A screen of crystals of space group Pm that contain sulfur for a chosen transverse speed of sound

Which of 11 crystals of space group Pm that contain sulfur has a transverse speed of sound of 2.081 km/s, within 0.040 km/s? The transverse speed of sound is calculated for one candidate at a time with SevenNet-l3i5 in SevenNet. For each candidate, the volume per atom is already known from previous calculations and is listed below.

```
candidate,volume per atom (Å³)
Zn6Be2TeSeS6,20.390
ZnCd5Se5S,28.136
Fe2Te3S,19.602
In2Ag2S3O,20.936
La8SeS7O4,23.379
Ge3SnTe2S2,27.063
ZnCd3Te2SeS,30.232
Zn2Pb2Se3S,27.344
Fe2TeS3,15.493
SrPbS2O6,15.233
Zn4TeSeS2,23.390
```

Previous results for crystals of space group Pm that contain sulfur point to a common trend, in which candidates with a larger volume per atom mostly have a lower transverse speed of sound. This trend is used to pick the next candidate.

The first candidate is Zn6Be2TeSeS6, with a calculated transverse speed of sound of 2.562 km/s.

The last result exceeds the target, so Ge3SnTe2S2 is calculated next, with a larger volume per atom of 27.063 Å³. It gives 1.344 km/s.

The last two results, joined by a straight line, meet the target at a volume per atom of about 23.025 Å³. Of the remaining crystals, La8SeS7O4 (23.379 Å³) is closest. It gives 2.187 km/s.

From the last two points, a straight line predicts a volume per atom of roughly 23.842 Å³. The nearest remaining crystal is Zn4TeSeS2, with 23.390 Å³. It yields 2.086 km/s.

That meets the target of 2.081 km/s within the tolerance, and the search stops after four runs.